# A search over share of Te replaced by S for a target Young's modulus in W3MoTe4Se4 (Pm)

At which share of Te replaced by S does W3MoTe4Se4 (Pm) reach a Young's modulus of 82.16 GPa, within 0.90 GPa? We determine this by PET-OMat-S+D3(BJ) calculations with UPET 0.3.1. Each run must use one of the settings 0, 25, 50 and 75 %. Other settings are not available.

Run 1 is made at 0 %. Result: 74.87 GPa. We started at the edge of the range of settings, and the value obtained there falls short of the target. This leaves only one side open. The second step therefore takes 50 %, and the calculation returns 89.09 GPa. A straight line through the two latest points gives about 26 %. We run the nearest available setting, 25 %, and get 81.61 GPa. The result is within the tolerance, which completes the search. In total we made three runs.